The aim is to find which of 11 crystals of three elements has a minimum direct gap of 0.98 eV, within 0.04 eV, calculating one candidate at a time with LDA in SIESTA. The crystal structures used here had been relaxed beforehand with PBEsol. Each candidate comes with a known mean atomic mass, listed here.

<table>
<tr><th>candidate</th><th>structure</th><th>mean atomic mass (u)</th></tr>
<tr><td>LiNbO2</td><td>P6_3/mmc</td><td>33.0</td></tr>
<tr><td>LiInTe</td><td>Pnma</td><td>83.1</td></tr>
<tr><td>Al2InAs3</td><td>I-4m2</td><td>65.6</td></tr>
<tr><td>Mg5TeS4</td><td>I-4m2</td><td>37.7</td></tr>
<tr><td>Sc2AlN3</td><td>C2/c</td><td>26.5</td></tr>
<tr><td>NbVO5</td><td>Cm</td><td>32.0</td></tr>
<tr><td>AlGa2N3</td><td>C2/c</td><td>34.7</td></tr>
<tr><td>Al2InAs3</td><td>P3m1</td><td>65.6</td></tr>
<tr><td>Si3Ge3N8</td><td>Pm</td><td>29.6</td></tr>
<tr><td>ZnGeP2</td><td>I-42d</td><td>50.0</td></tr>
<tr><td>Ga3In2N5</td><td>R3m</td><td>50.9</td></tr>
</table>

Guiding the choice is a rule from earlier results for crystals of three elements: as mean atomic mass rises, minimum direct gap mostly falls. A first calculation on Si3Ge3N8 yields 3.47 eV. Since the result is above the target, LiInTe is chosen next for its higher mean atomic mass of 83.1 u. Its result is 0.98 eV. That matches 0.98 eV closely enough, so the search stops after two runs.